**Which number of layers gives the wanted minimum direct gap for SnSe2 (CdI2 type)**

To find the number of layers that gives SnSe2 (CdI2 type) a minimum direct gap of 1.56 eV (within 0.01 eV), I ran GPAW with HSE06@PBE at several settings. The structures were relaxed with PBE+D3(BJ) before these calculations. The calculations can only be done at 1, 2, 3 and 5 layers, so those are the values to pick from.

The starting point was 3 layers, which gave 1.53 eV.

That was below the target, and one run can't show the direction. A second run at 1 layer gave 1.77 eV.

The target lies between the results at 1 layer and 3 layers. So I tried 2 layers, which lies between them. It gave 1.56 eV.

This lies within the tolerance of the target. The search took three runs.